We want the pressure at which La2HfPbO6 (R-3) has a mean nearest-neighbour distance of 2.16 Å, give or take 0.01 Å. The runs below use MACE-MPA-0 in MACE. The choice is limited to 0, 2, 4 and 8 GPa, so any answer has to be one of those.

The run at 0 GPa is the starting point, and it yields 2.20 Å. The value so far is too high. Since pressure usually brings the atoms closer together, the next setting to try is 2 GPa, and that gives 2.19 Å. Drawing a straight line through the last two points puts the target near 8.0 GPa. The closest setting I can use is 8 GPa, and it gives 2.16 Å. That is within the tolerance, so the search stops here.